Tuning the minimum direct gap of As2Te3 (single layer) through the biaxial strain in its plane

At which biaxial strain in its plane does the minimum direct gap of As2Te3 (single layer) come to 1.00 eV, within 0.01 eV? This is answered with calculations using HSE06@PBE in GPAW. The calculations used crystal structures that had been relaxed beforehand with r2SCAN. At settings other than 0, +1.2, +2.4 and +4.8 %, no runs could be done.

Starting at 0 % gives a value of 1.12 eV. With the first run at the limit of the range and its value too high, only the settings on the far side were left to try. +1.2 % came next and gave 1.06 eV.

From a straight line through the last two runs, the target should be reached near +2.4 %. The run at +2.4 %, the nearest available setting, gives 1.00 eV. This meets the target within the tolerance, which ended the search.